We searched for the thickness of a film with (001) faces that brought the surface energy of Ta2VC3 (Immm) to 2.948 J/m², within 0.002 J/m², using PET-OMat-S calculations performed with UPET. The grid of settings comprised 4.7, 9.3, 14 and 18.6 Å only.

At 14 Å, the initial calculation yielded 2.942 J/m².
Since the value was below the target and one run gave no indication of direction, a second calculation was performed at 9.3 Å, yielding 2.947 J/m².
With this result inside the tolerance, the search ended.